Goal: which of 13 crystals of space group C2/m has a minimum direct gap of 4.07 eV, within 0.10 eV? Minimum direct gap calculated one candidate at a time, with PBE in CP2K. Mean nearest-neighbour distance of the candidates, from earlier calculations:

```
candidate  mean nearest-neighbour distance (Å)
Y2Ti2O7                                 1.9153
RbAuBr3                                 2.7052
MgPbC2N4                                1.5345
In4GeO8                                 2.0400
BaSi2O5                                 1.8333
MgGeC2N4                                1.5069
Pb4Te2SeS                               3.1097
Sc3GaN4                                 2.2089
Sr2ScTaO6                               2.1183
Li5TaS5                                 2.4523
Al2O3                                   1.8025
LuGaAg2O4                               2.0875
AlGa4N5                                 2.0986
```

We pick using a trend seen before in crystals of space group C2/m. Those with a larger mean nearest-neighbour distance mostly have a smaller minimum direct gap. The trend is not assumed beyond crystals of space group C2/m. Started with Al2O3. Got 4.71 eV. Too high. Next comes In4GeO8, whose mean nearest-neighbour distance is larger at 2.0400 Å. Its result is 1.07 eV. Linear estimate: mean nearest-neighbour distance near 1.8443 Å. Nearest remaining candidate is BaSi2O5, at 1.8333 Å. Got 4.03 eV. The crystal we looked for is found. The search ends.